**How the biaxial strain in the (001) plane can bring VWMo2Te8 (Pm) to a wanted volume per atom**

At which biaxial strain in the (001) plane does the volume per atom of VWMo2Te8 (Pm) come to 24.620 Å³, within 0.050 Å³? This question is answered here with PBE+D3(BJ) calculations in VASP. Only the settings -1.2, 0, +1.2 and +2.4 % were available for the runs.

I started with a run at 0 %, which gives 23.870 Å³.

It is known that stretching a crystal usually gives it more volume. As the current value was too low, this pointed towards +2.4 %, and that run returned 24.605 Å³. As this falls within the allowed deviation from 24.620 Å³, the search stopped here, having taken two runs in total.